# Selection from films that contain barium by electron affinity

This search targets an electron affinity of 3.32 eV, within 0.09 eV, among 15 films that contain barium. Each candidate is calculated separately with PBE in VASP.

Below, each candidate is given with its band gap from prior calculations.

| candidate | crystal structure | film | band gap (eV) |
|---|---|---|---|
| Ba2AgSb(110) | Heusler | 8.9 Å | 0.19 |
| BaYbPBr(11-20) | R3m | 4.4 Å | 1.28 |
| Ba2MnO3(001) | C2/c | 6.3 Å | 0.32 |
| BaAl2P2(11-20) | P6_3/mmc | 7.9 Å | 0.53 |
| BaSb2O6(11-20) | P-31m | 8.1 Å | 2.02 |
| Ba2HfO4(001) | I4/mmm | 6.8 Å | 2.47 |
| BaAgO2(001) | – | 9 Å, Ba at the surface | 0.87 |
| BaF2(111) | fluorite | 7.2 Å | 5.99 |
| BaMgC2O6(11-20) | R-3m | 7.6 Å | 3.80 |
| Ba2PdO3(010) | Immm | 8.3 Å | 0.18 |
| BaCaCl4(110) | – | 10 Å, Ca at the surface | 4.38 |
| BaGa2As2(010) | P2_1/c | 20.2 Å | 0.62 |
| BaSrO2(110) | P4/mmm | 8.2 Å | 1.84 |
| BaCl2(110) | fluorite | 10.3 Å | 4.80 |
| Ba3BiN(10-10) | P6_3/mmc | 13.5 Å | 0.43 |

Earlier results for films that contain barium show that a larger band gap mostly goes with a smaller electron affinity, which guides the choice of candidates.

The first candidate is BaGa2As2(010), with an electron affinity of 3.55 eV.

The value is too high. Next comes BaAgO2(001), with a larger band gap of 0.87 eV, giving 3.34 eV.

No further candidates need to be examined, since this crystal meets the tolerance.